The question here is which of 12 crystals of space group P3m1 has a density of 5.229 g/cm³, within 0.100 g/cm³, where the density is calculated with revPBE+D3(BJ) in CP2K 2026.2 one candidate at a time. The mean atomic mass is already known for every candidate and is listed below.

| candidate | mean atomic mass (u) |
|---|---|
| AuBiS2 | 117.5 |
| CdPbTeSe | 131.5 |
| Al3As2P | 43.6 |
| AlIn2As3 | 80.2 |
| ZnGeN2 | 41.5 |
| LiBSe2 | 43.9 |
| AlInAsP | 61.9 |
| In2AsP | 83.9 |
| Hg2SnPbO5 | 89.7 |
| Zn2SeS | 60.4 |
| Si3Ge2SnC2 | 46.5 |
| Al2InSb2As | 81.2 |

Among crystals of space group P3m1, a higher mean atomic mass has mostly gone together with a higher density in earlier results. We use this to choose the next candidate.

A first calculation for AuBiS2 gives a density of 7.724 g/cm³. The target lies below this value. The next crystal should have a lower mean atomic mass, and AlIn2As3, at 80.2 u, is chosen. Its result is 5.111 g/cm³. The linear estimate from the last two results is a mean atomic mass of about 81.9 u, so we take Al2InSb2As, whose mean atomic mass of 81.2 u is nearest among those left. It gives 4.769 g/cm³. Contrary to the rule of thumb, Al2InSb2As takes us further from the target, which shows that the mean atomic mass alone does not decide the outcome. We carry on from here. Because the result is too low, we choose Hg2SnPbO5 next, whose mean atomic mass of 89.7 u is higher. Its value is 9.380 g/cm³. A linear estimate based on the last two results points to a mean atomic mass of about 82.0 u. Among the candidates still open, In2AsP (83.9 u) is nearest, giving 5.191 g/cm³. This crystal meets the tolerance, and the search closes after five runs.